Which of 15 crystals that contain yttrium has a volume per atom of 21.229 Å³, within 0.600 Å³? The volume per atom is calculated for one candidate at a time, with MACE-MPA-0 in MACE 0.3.16. Already available for all candidates: the mean atomic mass.

\begin{tabular}{lrr}
\hline
candidate & structure & mean atomic mass (u) \\
\hline
YAlInN3 & P4mm & 45.5 \\
Y2Sc4Al3GaIn2N12 & C2 & 37.8 \\
YScGa4N6 & Cm & 41.4 \\
YSc3In2N6 & C2/m & 44.8 \\
YRh & CsCl type & 95.9 \\
LaYH6O6 & P-6 & 23.6 \\
YTlS2 & R-3m & 89.4 \\
YScAl2N4 & Cmmm & 30.5 \\
RbCaYTe3 & Cmcm & 99.5 \\
GdYAl2O6 & R32 & 39.6 \\
YSc2AlN4 & C2/m & 32.7 \\
NaYO2 & R-3m & 36.0 \\
YNbSi2O8 & I-4 & 30.5 \\
KYHf2O6 & Amm2 & 58.1 \\
TbYAl4 & P6/mmm & 59.3 \\
\hline
\end{tabular}

Known trend for crystals that contain yttrium: mean atomic mass and volume per atom mostly rise together. The choice of candidates follows this. First: LaYH6O6. Result: 9.658 Å³. That is too low. Next comes a crystal with a higher mean atomic mass: TbYAl4, at 59.3 u. It gives 20.860 Å³. This is the crystal that was looked for. The search ends here.